Target: a density of 7.52 g/cm³ for FeSe2 (Pnnm), within 0.02 g/cm³. Setting to vary: biaxial strain in the (100) plane. Each value is calculated with WC in Quantum ESPRESSO. Runs are possible only at -2.4, -1.2, 0, +1.2 and +2.4 %.

The search begins at 0 %, where the value is 7.41 g/cm³. The current result is too low. We know that stretching a crystal usually lowers its density. So we move to −1.2 %. The result there is 7.53 g/cm³. This is within the tolerance. The search ends after two runs. Between the runs, an interpolation puts exactly 7.52 g/cm³ at about −1.10 %.